We look for the pressure at which the volume per atom of Ti2N (I4_1/amd) reaches 12.21 Å³, within 0.03 Å³, and answer this with CHGNet 0.3.0 calculations in the chgnet package. At present the workflow accepts just the settings 0, 2.5, 5 and 7.5 GPa.

The first run, at 0 GPa, gives 12.48 Å³. The last run leaves the value too high. It is known that pressure lowers the volume per atom. Accordingly, the next run takes 5 GPa, giving 12.14 Å³. We now know the target lies between 0 GPa and 5 GPa. A run at 2.5 GPa, in between, gives 12.30 Å³. The target of 12.21 Å³ lies between the results for 2.5 GPa and 5 GPa, two neighbouring settings, but neither result falls within the tolerance. The closest is 5 GPa, with 12.14 Å³. A straight line between the two results reaches the target at about 3.9 GPa.